The aim is to find the pressure at which KLiTe2 (P6_3/mmc) has a maximum zone-centre phonon frequency without LO shift of 201.9 cm⁻¹, within 0.6 cm⁻¹. The maximum zone-centre phonon frequency without LO shift is calculated with PBE in GPAW. Only the settings 0, 0.5, 1, 1.5 and 2 GPa are accessible to the calculations.

At 0 GPa, the first calculation yields 193.8 cm⁻¹. Because the starting setting lies at the edge of the range and its result is too low, the remaining settings all lie on one side. Of these, 1 GPa is run next and yields 197.4 cm⁻¹. The last two runs define a straight line that meets the target at about 2.25 GPa. At 2 GPa, the nearest setting available, the result is 203.1 cm⁻¹. With the target bracketed by 1 GPa and 2 GPa, the setting 1.5 GPa is tried next and gives 200.2 cm⁻¹. Neither 1.5 GPa nor 2 GPa reaches the tolerance, although the target of 201.9 cm⁻¹ lies between their results and the two settings are neighbours. The search therefore ends without a match. Closest: 2 GPa, with 203.1 cm⁻¹. By linear interpolation, the target would be reached at about 1.79 GPa.